We search 13 crystals that contain aluminium for one with a formation energy of -1.443 eV/atom to within 0.100 eV/atom, running vdW-DF-cx calculations in SIESTA one candidate at a time.

Here is the mean nearest-neighbour distance of each candidate, as found in earlier calculations.

```
candidate,mean nearest-neighbour distance (Å)
AlAgPCl (R3m),2.560
AlInSbN (Cm),2.193
VAl (Cmmm),2.643
Al5InN6 (C2/m),2.051
Al3CuP2Se2 (P-4m2),2.400
AlCdSbSe (R3m),2.571
LiAlGe (half-Heusler),2.611
LiHfAlPd (F-43m),2.728
KNaAl2Te4 (I422),2.876
AlCuO2 (P4/mmm),1.967
ZnAl4CdO8 (F-43m),1.952
Al3In3Ni2 (P2/m),2.625
KAl2TlF8 (Cmmm),1.997
```

Among crystals that contain aluminium, a larger mean nearest-neighbour distance has mostly gone with a higher formation energy in earlier results, which helps us decide what to try. For AlCdSbSe, the first candidate, we obtain -0.382 eV/atom. That is too high, so the next candidate should have a smaller mean nearest-neighbour distance: AlInSbN, with 2.193 Å. It gives -0.284 eV/atom. This time the rule of thumb fails: AlInSbN takes us further from the target, which shows that the mean nearest-neighbour distance alone does not decide the outcome. We continue. Since the result is above the target, we pick a crystal with a smaller mean nearest-neighbour distance, namely AlCuO2 (1.967 Å). It gives -1.427 eV/atom. With this result within the tolerance, we have found our crystal after three runs in total.